We sought, among 12 films with (11-20) faces that contain phosphorus, a crystal with an ionisation energy of 5.19 eV, within 0.05 eV. The ionisation energy was calculated for one candidate at a time with PBE in GPAW. Structural relaxation had been carried out with PBEsol before the present calculations. The band gap of each candidate, as known from earlier calculations, is listed in the table below.

```
candidate         crystal structure                   film  band gap (eV)
CdGeAsP(11-20)                  R3m                  8.2 Å           0.47
In2TlP3(11-20)                 P3m1                  4.2 Å           1.67
AlIn2Sb2P(11-20)               P3m1                  8.7 Å           0.89
Al2AsP(11-20)                   R3m                  5.9 Å           0.30
In3Sb2P(11-20)                 P3m1                  4.5 Å           1.39
GaInSbP(11-20)                 P3m1                  8.4 Å           0.97
AlGaSbP(11-20)                 P3m1                  4.1 Å           1.61
InBP2(11-20)                    R3m                  5.4 Å           0.22
RbTiPBr2(11-20)               P-6m2                  8.4 Å           0.15
CdSiP2(11-20)                     –  8 Å, P at the surface           0.53
Al2InP3(11-20)                 P3m1                  4.0 Å           2.16
B3PN2(11-20)                   P3m1                  6.9 Å           0.25
```

Earlier results for films with (11-20) faces that contain phosphorus show that those with a larger band gap mostly have a higher ionisation energy, and this trend was used to guide the choice of candidates.

We began with Al2InP3(11-20), obtaining an ionisation energy of 5.72 eV.

As the result exceeds the target, we turned to In3Sb2P(11-20), whose band gap is smaller (1.39 eV). The calculated value is 4.82 eV.

Joining the last two points by a straight line suggests a band gap of roughly 1.71 eV. We therefore calculated In2TlP3(11-20) (1.67 eV), the closest of those left, obtaining 5.19 eV.

This is the crystal sought, identified after three runs.